Using SIESTA and vdW-DF2, we sought the share of Co replaced by Pt at which the density of states near the Fermi level of TaCo6W (P-6m2) comes to 0.772 states/eV per atom, with a tolerance of 0.004 states/eV per atom. Prior to these runs, each structure was relaxed with PBEsol. The calculations are limited to 0, 5.56, 8.33 and 16.67 %.

At 16.67 %, the starting value is 0.750 states/eV per atom. Since the first run was already at an end of the range and came out too low, all remaining settings lie on one side. 8.33 % is next and gives 0.760 states/eV per atom. Still short of the target after the last step, we go further to 5.56 %, which yields 0.782 states/eV per atom. No available setting reaches 0.772 states/eV per atom within tolerance. It lies between the results for the neighbours 5.56 % and 8.33 %, of which 5.56 % is closer, with 0.782 states/eV per atom. A straight line between them gives about 6.8 %.